Data for Cd3SnTe2S2 (P4/mmm): mean nearest-neighbour distance against pressure

Calculations with PBEsol in the unnamed plane-wave code were used to determine the pressure at which the mean nearest-neighbour distance of Cd3SnTe2S2 (P4/mmm) reaches 2.810 Å, within 0.001 Å. No settings other than 0, 0.5, 1 and 2 GPa were considered in the calculations.

First, a run at 0 GPa is performed, giving 2.828 Å. The next run used 0.5 GPa, which gave 2.824 Å. This setting was chosen on the side indicated by physics, since pressure usually brings the atoms closer together and the preceding value was too high. By a linear estimate from the last two runs, the target lies at about 2.25 GPa. The run is made at the nearest available setting, 2 GPa, and gives 2.810 Å. The deviation from the target is within the tolerance. The search was therefore closed.